Search over strain along [110] under uniaxial stress for a wanted transverse strain of TiO2 (I4_1/amd)

Calculations with SCAN in VASP 6.6.1 were used to find the strain along [110] under uniaxial stress at which TiO2 (I4_1/amd) has a transverse strain of 0.837 %, within 0.080 %. Only -2, -1, +1 and +2 % are available as settings for these runs.

The first run, at +2 %, gave −0.836 %. So far the value is too low. The next setting, +1 %, was picked on the side indicated by the fact that a crystal that is stretched in one direction usually shrinks across it, and it gave −0.414 %.

The last two runs, joined by a straight line, reach the target at about −2.0 %. The run at −2 %, the nearest available setting, gave 0.858 %. The tolerance is met by this value, so the search was concluded.